Goal: among 9 crystals that contain cadmium, find one with a band gap of 1.973 eV, within 0.080 eV. Band gap is calculated one candidate at a time with G0W0@PBE in VASP. Before this step, each structure was relaxed with PBEsol. The table lists the known mean atomic mass of each candidate.

| candidate | mean atomic mass (u) |
|---|---|
| Cd3Te2Se (I-4m2) | 111.9 |
| BeCdTeSe (Pmm2) | 82.0 |
| Zn2CdTe3 (P3m1) | 104.3 |
| CdSnH2O4 (Pm) | 37.1 |
| RbCdBr3 (cubic perovskite) | 87.5 |
| Cd2SeS (R3m) | 84.0 |
| CdHBrO (P6_3mc) | 52.3 |
| MgCdS2 (P3m1) | 50.2 |
| CsCdCl3 (cubic perovskite) | 70.3 |

Among crystals that contain cadmium, earlier results link a higher mean atomic mass to a smaller band gap in most cases. The search uses this to pick the next candidate. First candidate: CsCdCl3. Band gap: 3.532 eV. This is too high, so a crystal with a higher mean atomic mass comes next: Cd3Te2Se, whose mean atomic mass is 111.9 u. It gives 1.138 eV. From a linear estimate, the target lies at a mean atomic mass of about 97.4 u. Zn2CdTe3 has 104.3 u and yields 1.666 eV. This lies below the target. A crystal with a lower mean atomic mass is tried next: RbCdBr3, at 87.5 u. The result is 1.973 eV. This crystal is the one the search was looking for.